Our goal is a minimum optical phonon frequency of 37.1 cm⁻¹, within 4.0 cm⁻¹, among 10 crystals of space group P3m1. We run r2SCAN in VASP on one candidate at a time. Earlier calculations give the mean nearest-neighbour distance for each of the candidates, as listed below.

```
candidate  mean nearest-neighbour distance (Å)
AlIn2Sb3                                 2.752
CaGaSnH                                  2.141
TaSn2B                                   2.430
TaGe2B                                   2.270
GaInBi2                                  2.806
Al3AsPN                                  2.150
TaSi2B                                   2.279
SiSnP2                                   2.337
SiSn2                                    2.638
Al3Sb2As                                 2.567
```

We can use a trend from earlier results here. For crystals of space group P3m1, those with a larger mean nearest-neighbour distance mostly have a lower minimum optical phonon frequency.

First we calculate TaSi2B and get 232.8 cm⁻¹. The value is above the target, so we go to a larger mean nearest-neighbour distance. GaInBi2, with 2.806 Å, gives 20.5 cm⁻¹. A straight line through the last two results puts the target at a mean nearest-neighbour distance of about 2.765 Å. Among the remaining candidates, AlIn2Sb3 comes nearest (2.752 Å), and it gives 36.2 cm⁻¹. This is the one we were looking for, found after three runs.